Reaching a target density in ZrTe (Pnma) by varying the pressure

We want the pressure at which ZrTe (Pnma) has a density of 7.46 g/cm³. A deviation of up to 0.02 g/cm³ is acceptable. The calculations use r2SCAN in VASP. Runs are available only at 0, 1, 2 and 3 GPa.

First run: at 0 GPa, the result is 7.33 g/cm³. At this point the value is too low. A known fact helps here: pressure raises the density. It points the search toward 2 GPa. The value for 2 GPa is 7.49 g/cm³. Between 0 GPa and 2 GPa the value crosses the target. So we choose 1 GPa next, which gives 7.41 g/cm³. Consider the neighbours 1 GPa and 2 GPa. One result lies below 7.46 g/cm³, the other above. Both lie outside the tolerance. The closer of the two is 2 GPa, at 7.49 g/cm³. Drawing a straight line between them gives about 1.6 GPa for the target.